## Picking a crystal by Debye temperature from among crystals that contain arsenic

Which of these 11 crystals that contain arsenic has a Debye temperature of 505 K? We accept anything within 20 K and check candidates one by one with PBEsol calculations in Quantum ESPRESSO. Earlier calculations give us the volume per atom of every candidate, as listed here:

| candidate | structure | volume per atom (Å³) |
|---|---|---|
| Ga3As2P | P3m1 | 21.82 |
| Sc2SbAs | P4/mmm | 22.21 |
| Al2InSbAs2 | I-4m2 | 26.59 |
| NaAsF6 | R-3 | 14.89 |
| CdSiAsP | I2_12_12_1 | 22.30 |
| AsP2N5 | Cm | 10.18 |
| AlInAs2 | R3m | 25.43 |
| BAsC2 | Pmm2 | 9.18 |
| B3SbAs2 | P3m1 | 14.99 |
| Sc4AsP3 | Pm-3m | 18.50 |
| In3AsP2 | I-4m2 | 26.26 |

Earlier results for crystals that contain arsenic show that those with a larger volume per atom mostly have a lower Debye temperature, and we use this to guide the choice.

1. We begin with Al2InSbAs2. The calculation gives 291 K.
2. With the value below the target, Ga3As2P is tried next for its smaller volume per atom of 21.82 Å³. The result is 361 K.
3. A straight line through the last two results puts the target at a volume per atom of about 12.01 Å³. Of the crystals left, AsP2N5 comes closest with 10.18 Å³, and it gives 698 K.
4. Linearly, the last two results point to a volume per atom near 16.85 Å³. The closest candidate still open is Sc4AsP3 at 18.50 Å³, which gives 506 K.

That settles it: this is the crystal we were looking for, found after four runs.